Among 11 crystals of space group R-3m, the one with a density of 6.81 g/cm³, within 0.20 g/cm³, was sought. The density was calculated for one candidate at a time with PET-OMAD-S in UPET 0.3.1.

Known values of mean atomic mass for the candidates are given in the table.

| candidate | mean atomic mass (u) |
|---|---|
| B | 11 |
| Ba2ZrHfO6 | 64 |
| CdZnS2 | 60 |
| TaNb4N5 | 62 |
| InAlSb2 | 96 |
| Pb5Se2S3 | 129 |
| LiPt2S3 | 82 |
| In2SbCl | 97 |
| Sc2Al3Ga | 40 |
| Sr2NCl | 56 |
| CdSiN2 | 42 |

For crystals of space group R-3m, earlier results indicate that the density is mostly higher where the mean atomic mass is higher. This was taken into account when the candidates were chosen.

For Sr2NCl, the first candidate, the calculation gave 4.18 g/cm³.

This result is too low, so a candidate with a higher mean atomic mass was taken next: In2SbCl, with a mean atomic mass of 97 u. It gave 5.75 g/cm³.

A straight line through the last two results indicates a mean atomic mass near 125 u. Among those left, Pb5Se2S3 (129 u) is nearest and gave 8.00 g/cm³.

The search for a crystal with a target of 6.81 g/cm³ ended without success. It was inferred from the results and from the guiding rule that the mean atomic mass of such a crystal should lie between 97 u and 129 u. No untried candidate was available in this range, and the closest result recorded was In2SbCl's, at 5.75 g/cm³.